Si2GeSn (P3m1): determination of the thickness of a hydrogen-capped film with (11-20) faces required for a specified ionisation energy

The task is to find the thickness of a hydrogen-capped film with (11-20) faces at which the ionisation energy of Si2GeSn (P3m1) reaches 5.09 eV, to within 0.04 eV. Calculations with PBE in the unnamed plane-wave code are used to answer it. The settings that can be calculated are 4.1, 6.2, 8.2 and 10.3 Å. Values in between cannot be run.

We began at 4.1 Å, which gives 5.45 eV. Because the first setting was at the edge of the range and its value was too high, the remaining settings all lie in one direction. 8.2 Å follows and returns 4.76 eV.

With the target bracketed by 4.1 Å and 8.2 Å, the next run was made at 6.2 Å: 5.09 eV. That is close enough to the target, and the search stops at this point.